### Identifying crystals that contain magnesium with a target formation energy

Among 12 crystals that contain magnesium, we seek one with a formation energy of −1.50 eV/atom to within 0.10 eV/atom, calculating the formation energy with SevenNet-l3i5 in SevenNet 0.13.0 for one candidate at a time. Previously computed values of the mean nearest-neighbour distance are collected for all candidates in the following table.

| candidate | mean nearest-neighbour distance (Å) |
|---|---|
| Mg6Te4SeS (P3) | 2.638 |
| Mg2HfTiO6 (Fm-3m) | 2.112 |
| MgNb2O5 (Cmcm) | 1.957 |
| Mg2ZnCd3Te6 (P31m) | 2.781 |
| Mg2SiSnO6 (Cc) | 1.847 |
| MgZn2 (cubic Laves) | 2.765 |
| MgZnCdO3 (P1) | 2.033 |
| MgAg4Ge (P-6m2) | 2.754 |
| MgZrGaRu (F-43m) | 2.823 |
| MgZn2S3 (I-4m2) | 2.382 |
| MgCdTe2 (P3m1) | 2.835 |
| RbMg2BO3F2 (R32) | 1.789 |

In the case of crystals that contain magnesium, earlier work shows that a larger mean nearest-neighbour distance is largely associated with a higher formation energy, and the search is steered accordingly. The search starts with MgZn2, yielding −0.12 eV/atom. With the value too high, a smaller mean nearest-neighbour distance is sought, and Mg2HfTiO6 (2.112 Å) is selected. It returns −2.55 eV/atom. A straight line through the last two results places the target at a mean nearest-neighbour distance of about 2.394 Å. Of the remaining candidates, MgZn2S3 (2.382 Å) comes closest and gives −1.01 eV/atom. The search concludes without identifying a suitable crystal. The data gathered so far, together with the search criterion, place the required mean nearest-neighbour distance in the range 2.112 Å to 2.382 Å, yet no candidate still awaiting calculation lies in this range. The nearest value, −1.01 eV/atom, belongs to MgZn2S3.